In this example we had 8 crystals of space group P3m1 and wanted to find one with an effective electron mass of 0.353 mₑ, within 0.010 mₑ. We calculated the effective electron mass with rev-vdW-DF2 in CP2K, one candidate at a time. We did not relax the structures in this step. They had already been relaxed with r2SCAN. Earlier calculations had given us the band gap for each candidate. The table below lists them.

```
candidate  band gap (eV)
Sc5BN6               1.5
SnC                  1.7
AlGa4BN6             2.4
Zn3Te2Se             0.4
MgZnSeS              1.8
Al5BN6               4.2
Mg4SiGeO8            4.0
SiC                  2.1
```

Among crystals of space group P3m1, a larger band gap had mostly gone together with a larger effective electron mass in earlier results. This pattern helped us decide which candidate to try.

We started with SiC. Its effective electron mass was 0.472 mₑ. The last value was too high, so we looked for a smaller band gap. With 1.5 eV, Sc5BN6 fit, and it gave 0.359 mₑ. Its result fell within the tolerance of the target, and we ended the search after two runs.